Crystals of space group Pm: search for a set estimated Vickers hardness

This search looked for a crystal among 16 crystals of space group Pm whose estimated Vickers hardness came to 9.9 GPa within 0.3 GPa, calculating each candidate in turn with SevenNet-0 in SevenNet.

The mean nearest-neighbour distance of each candidate was known from earlier calculations and is listed in the table below.

```
candidate    mean nearest-neighbour distance (Å)
GeSn2N4                                    1.957
Al6Sb2AsP3                                 2.430
Si5Ge8Sn6C                                 2.442
Ga6Sb2AsP3                                 2.433
Si3Ge2SnN8                                 1.786
Al2Ga2Sb3P                                 2.532
Si3Ge2SnC2                                 2.050
GaIn2BAs4                                  2.336
Al3GaSb2As2                                2.525
AlGaSbP                                    2.468
Al5B3N8                                    1.696
B6Sb2AsP3                                  2.040
In8As5P3                                   2.610
Si2GeSn3N8                                 1.855
Al2Ga2SbP3                                 2.403
Al3GaSbAs2P                                2.456
```

Earlier results for crystals of space group Pm had shown that those with a larger mean nearest-neighbour distance mostly had a lower estimated Vickers hardness. This guided the choice of candidates.

1. The first candidate was Al3GaSb2As2, with an estimated Vickers hardness of 3.2 GPa.
2. A result that low called for a smaller mean nearest-neighbour distance. The next candidate, GeSn2N4, with a mean nearest-neighbour distance of 1.957 Å, gave 5.6 GPa.
3. The result fell short of the target, and Si3Ge2SnN8, whose mean nearest-neighbour distance was 1.786 Å, was chosen for its smaller mean nearest-neighbour distance. It gave 10.4 GPa.
4. From the last two results, a straight line gave a mean nearest-neighbour distance of roughly 1.804 Å for the target. Si2GeSn3N8, with 1.855 Å, was nearest among those left and gave 6.7 GPa.

After four runs, the search was closed with no crystal found. The guiding rule and the earlier results placed the mean nearest-neighbour distance of the wanted crystal between 1.786 Å and 1.855 Å. No candidate left to try lay in this interval. The nearest value obtained was 10.4 GPa, for Si3Ge2SnN8.